The question is at which strain along [1-100] under uniaxial stress the density of BaSrMg4Bi4 (P-3m1) reaches 5.998 g/cm³, within 0.006 g/cm³. I answer it with MACE-MPA-0+D3(BJ) calculations in MACE. My calculations are restricted to the settings -1.2, 0, +1.2 and +2.4 %, so I cannot evaluate any value in between.

Run 1 is at +1.2 %. It gives 5.954 g/cm³. So far the value is too low. It is known that stretching a crystal usually lowers its density. I therefore choose −1.2 % as the next setting and obtain 6.011 g/cm³. With the target between the values at −1.2 % and +1.2 %, the next run is at 0 %. It yields 5.983 g/cm³. Result of the search: no setting qualifies. The target of 5.998 g/cm³ sits between the values from −1.2 % and 0 %, two neighbouring settings, and both miss the tolerance. The best I have is −1.2 %, at 6.011 g/cm³. A straight line through both results crosses 5.998 g/cm³ at about −0.6 %.